Question: at which strain along [001] under uniaxial stress does the mean nearest-neighbour distance of V6SiAs (Pm-3) reach 2.3690 Å, within 0.0005 Å? Calculations with PET-OMAD-S in UPET 0.3.1 answer it. Only the following settings are available: -1.5, -1, -0.5 and 0 %.

At 0 %, the first run gives 2.3789 Å. Because stretching a crystal usually moves its atoms apart and the current value is too high, the next setting to try is -1 %. This yields 2.3722 Å. Draw a straight line through the last two results. It meets the target at roughly -1.48 %. Next run: -1.5 %, giving 2.3689 Å. The target was 2.3690 Å. This result is within the tolerance, so the search ends.